On the share of B replaced by Al needed for a given mean nearest-neighbour distance in BN (P-6m2)

Calculations with rev-vdW-DF2 in VASP are used to find at which share of B replaced by Al the mean nearest-neighbour distance of BN (P-6m2) comes to 1.55 Å, within 0.01 Å. Runs could be performed at 0, 33.3, 50, 83.3 and 100 % and at no other settings.

The search begins at 100 %, which gives 1.82 Å.

With the first run placed at the extreme end of the range and its result too high, the search could only move in one direction. 50 % was therefore tried next, giving 1.55 Å. The result falls within the tolerance, which concluded the search.